Calculations with PBE in VASP tell us at which biaxial strain in the (111) plane the minimum direct gap of RbCl (CsCl type) equals 4.812 eV within 0.007 eV. The available runs use 0, +1, +2 and +3 %, and nothing lies in between.

The first run, at +2 %, gives 4.767 eV.
The result lies below the target, and one run leaves the direction open. We therefore calculate at 0 % and find 4.855 eV.
Drawing a straight line through the last two results, we expect the target at about +1.0 %. The closest setting we can use is +1 %, which yields 4.814 eV.
The result falls within the tolerance, which completes the search.